Which of 14 crystals of space group Cmcm has a phonon-limited resistivity at 300 K of 22.54 μΩ cm, within 1.00 μΩ cm? To find out, I calculated the phonon-limited resistivity at 300 K of the candidates one at a time with PBEsol in the unnamed code. The table below lists the Drude plasma energy of each candidate, as known from earlier calculations.

```
candidate  Drude plasma energy (eV)
TaB                           5.153
InAg2                         7.870
Rh2W                          4.701
NiB                           4.956
CaGe                          3.240
SrSi                          2.567
NbP                           4.556
ZrAl                          4.283
YGe                           3.774
Ni2W                          3.348
NbB                           4.918
AlCu2                         7.809
Cu2Pt                         5.481
Ag2Au                         7.975
```

The search was guided by a trend seen in earlier results for crystals of space group Cmcm, namely that a higher Drude plasma energy mostly comes with a lower phonon-limited resistivity at 300 K.

The first candidate was Cu2Pt, for which the phonon-limited resistivity at 300 K came out as 3.51 μΩ cm. Since this falls short of the target, I turned to a crystal with a lower Drude plasma energy, namely SrSi (2.567 eV), and obtained 38.43 μΩ cm. A linear estimate from the last two results gives a Drude plasma energy of about 3.893 eV. The closest remaining candidate is YGe, with 3.774 eV, which gave 25.19 μΩ cm. From a linear estimate through the last two results, a Drude plasma energy of about 4.016 eV would be needed. The nearest candidate left was ZrAl, at 4.283 eV, giving 34.68 μΩ cm. The value for ZrAl departed from the target rather than approaching it. The Drude plasma energy therefore cannot be all that matters, but the search continued. As the value was too high, I moved to TaB, whose Drude plasma energy of 5.153 eV is higher. It gave 8.56 μΩ cm. Joining the last two results by a straight line suggests a Drude plasma energy of about 4.687 eV. I took Rh2W (4.701 eV), the nearest of those left, and obtained 22.14 μΩ cm. This result, 22.14 μΩ cm for Rh2W, is within the tolerance, so the search ended after six runs.